## Finding the biaxial strain in the (0001) plane at which La2O3 (P-3m1) reaches a target volume per atom

At which biaxial strain in the (0001) plane does the volume per atom of La2O3 (P-3m1) reach 16.87 Å³, within 0.02 Å³? Calculations with PET-OMat-S in UPET are used to find it. Runs are possible at 0, +1, +2 and +3 % only.

The search begins at 0 %, which gives 16.59 Å³. The current value is too low. Since stretching a crystal usually gives it more volume, the next run uses +2 %, which gives 16.82 Å³. Moving further the same way, to +3 %, gives 16.94 Å³. No setting meets the tolerance. +2 % and +3 % are neighbours and bracket the target of 16.87 Å³, but neither result is close enough. The closest is +2 %, with 16.82 Å³. Linear interpolation between the two reaches 16.87 Å³ at about +2.4 %.

For reference, the runs described so far, in the order they were made:

<table>
<tr><th>strain (%)</th><th>volume per atom (Å³)</th></tr>
<tr><td>0</td><td>16.59</td></tr>
<tr><td>2</td><td>16.82</td></tr>
<tr><td>3</td><td>16.94</td></tr>
</table>